## Screening crystals of three elements for a wanted density

Question: which of 13 crystals of three elements has a density of 5.528 g/cm³, within 0.100 g/cm³? The density is calculated for one candidate at a time, with LDA in CP2K 2026.2.

The mean atomic mass, already known, is listed for each candidate:

```
candidate         mean atomic mass (u)
Cd4TeSe3 (Pmm2)                 101.77
TiV4Si3 (I4/mcm)                 41.99
Al3GaO6 (R3)                     24.67
GaInSb2 (R3m)                   107.02
Co2Sn3Pb (Fmm2)                 113.53
Al3AsP2 (I-4m2)                  36.30
Al2GaN3 (Immm)                   27.62
YGa3N4 (Pm-3m)                   44.26
LaCuAs2 (P4/nmm)                 88.08
Mn2As2O7 (C2/m)                  33.79
VCrP2 (Imm2)                     41.22
B3SbAs2 (I-4m2)                  50.67
AlBSb2 (R3m)                     70.33
```

Earlier results for crystals of three elements show that those with a higher mean atomic mass mostly have a higher density. This guides the choice. Starting with Al2GaN3, the density comes out at 5.413 g/cm³. To bring the value up, Mn2As2O7 is chosen (mean atomic mass 33.79 u, higher). Result: 4.652 g/cm³. The result for Mn2As2O7 moved away from the target, against the rule of thumb. So the mean atomic mass is not all that counts. To bring the value up, B3SbAs2 is chosen (mean atomic mass 50.67 u, higher). Result: 5.766 g/cm³. Drawing a straight line through the two latest points gives a mean atomic mass of roughly 47.06 u. YGa3N4, with 44.26 u, is nearest and yields 6.764 g/cm³. YGa3N4 does not fit the trend and moves the value away from the target. The mean atomic mass cannot be the whole story. To bring the value down, Al3AsP2 is chosen (mean atomic mass 36.30 u, lower). Result: 2.905 g/cm³. Linear estimate: target at a mean atomic mass near 41.71 u. Of the remaining candidates, TiV4Si3 at 41.99 u comes closest. Result: 5.488 g/cm³. It meets the target of 5.528 g/cm³. This is the crystal sought.